### Finding the pressure that gives LiLaMo2O8 (I-4) a chosen band gap

The question is which pressure brings the band gap of LiLaMo2O8 (I-4) to 3.42 eV, within 0.01 eV. Runs with PBE in GPAW are used to find it. The geometries used here come from an earlier relaxation with PBEsol. The available runs cover the settings 0, 2, 4 and 8 GPa. No other setting can be run.

Starting at 0 GPa, the calculation returns 3.44 eV. The first run was made at an extreme setting. Its result was too high. This left only the settings on one side as candidates. The next choice was 2 GPa, which gave 3.42 eV. The result meets the target of 3.42 eV within the tolerance. No further run is needed, and the search ends after two runs.